Here the question is which crystal among 10 crystals of three elements reaches a formation energy of −0.615 eV/atom, within 0.100 eV/atom. We calculate the formation energy candidate by candidate with LDA in Quantum ESPRESSO.

For every candidate the mean nearest-neighbour distance is known from earlier calculations, and the table below summarises these values.

```
candidate	structure	mean nearest-neighbour distance (Å)
KYAl8	C2/m	2.692
In3P2N	P3m1	2.325
Sc2InN3	I4/mmm	2.195
ZnSiO3	R-3	1.801
Al2SeO2	I4/mmm	2.102
ZnSnSe2	I4/mcm	2.866
CuSbCl4	P2/m	2.458
NbTeSe	P-3m1	2.636
MgSiO3	C2/c	1.689
Mg2TeSe	Cm	2.604
```

The choice of candidates is guided by earlier results for crystals of three elements, in which a larger mean nearest-neighbour distance mostly comes with a higher formation energy.

1. We begin the search with MgSiO3, obtaining a formation energy of −3.185 eV/atom.
2. The result lies below the target. Following the rule of thumb, we pick a crystal whose mean nearest-neighbour distance is larger, namely NbTeSe (2.636 Å), and obtain −0.649 eV/atom.

The search among the crystals is complete, since this one meets the target of −0.615 eV/atom.